Selection of a crystal from crystals that contain chromium by its maximum atomic spin moment

The question is which of 11 crystals that contain chromium has a maximum atomic spin moment of 2.9 μB, within 0.1 μB. The maximum atomic spin moment is calculated for one candidate at a time with r2SCAN in the unnamed code.

The following table lists the previously calculated mean nearest-neighbour distance of each candidate.

| candidate | structure | mean nearest-neighbour distance (Å) |
|---|---|---|
| KLaCr2O6 | P4/mmm | 2.045 |
| CsCrS2 | R-3m | 2.706 |
| CrTe | NiAs type | 2.875 |
| Cr2AlN | P6_3/mmc | 2.178 |
| TiNbCr2O8 | Cmmm | 1.947 |
| CrWPO | P4/nmm | 2.204 |
| CrN | rock salt | 2.092 |
| Eu2MnCrSb4 | Imm2 | 2.983 |
| Na3CrF6 | P-31c | 2.016 |
| ZrHfCrN3 | P3m1 | 2.183 |
| V2CrRh5 | Amm2 | 2.625 |

Since earlier results for crystals that contain chromium show that a larger maximum atomic spin moment is mostly found together with a larger mean nearest-neighbour distance, the candidates were chosen accordingly.

CrTe was calculated first and gives 3.9 μB. As the result is above the target, V2CrRh5 was chosen next for its smaller mean nearest-neighbour distance (2.625 Å). This gives 2.8 μB. This crystal meets the tolerance and is the one that was looked for.